The aim is to find the thickness of a film with (10-10) faces that brings the work function of V2AlC (P6_3/mmc) to 4.330 eV within 0.020 eV, using r2SCAN calculations performed in the unnamed code. The available runs are restricted to the settings 5, 7.5, 10 and 12.5 Å.

The first run, at 12.5 Å, gives 3.893 eV.

Because the initial run was made at the extreme setting and its value was too low, the search could continue in one direction only. At 10 Å the value is 3.909 eV.

Moving further in the same direction, to 7.5 Å, gives 4.080 eV, since the previous step was insufficient.

The last step moved in the right direction but not far enough. The next run, at 5 Å, goes further and gives 4.322 eV.

This lies within the tolerance, and the search is complete after four runs.